The search concerns which of 9 crystals that contain bismuth has a maximum zone-centre phonon frequency without LO shift of 132 cm⁻¹ to within 6 cm⁻¹. Candidates are evaluated one by one using PBEsol in VASP 6.6.1.

Values of the mean nearest-neighbour distance from earlier calculations are given below for all candidates.

\begin{tabular}{lrr}
\hline
candidate & structure & mean nearest-neighbour distance (Å) \\
\hline
Cu3Bi & Fm-3m & 2.73 \\
GaBiO3 & Cm & 1.96 \\
CaBi3 & Cu3Au type & 3.48 \\
BaSrBi & Imm2 & 3.48 \\
CsNa2Bi & Heusler & 3.52 \\
GdPtBi & half-Heusler & 2.89 \\
Mg2BiCl & R3m & 2.65 \\
Ga2BiAs & P3m1 & 2.53 \\
GaInBiAs & Pmm2 & 2.61 \\
\hline
\end{tabular}

Among crystals that contain bismuth, a lower maximum zone-centre phonon frequency without LO shift has mostly been found together with a larger mean nearest-neighbour distance in earlier work. The selection is guided accordingly.

1. The first candidate, Ga2BiAs, yields a maximum zone-centre phonon frequency without LO shift of 240 cm⁻¹.
2. As the result is too high, GdPtBi is calculated next, its mean nearest-neighbour distance of 2.89 Å being larger. It yields 131 cm⁻¹.

This crystal is therefore the one sought, and the search was ended after two runs.